# Finding the thickness of a film with (100) faces that gives InBi (P4/nmm) a chosen surface energy

Using PBE in VASP 6.6.1, we vary the thickness of a film with (100) faces for InBi (P4/nmm) until its surface energy comes to 0.359 J/m², within 0.001 J/m². Runs are possible only at the following settings: 5, 7.4, 9.9 and 12.4 Å.

Our first run is at 9.9 Å. It yields 0.362 J/m².

This is too high, and one run does not tell us which way to go. A second run at 5 Å gives 0.271 J/m².

The runs at 5 Å and 9.9 Å bracket the target. A run at 7.4 Å, between the two, gives 0.359 J/m².

This meets the target of 0.359 J/m² within the tolerance, so no further runs are needed. In total the search took three runs.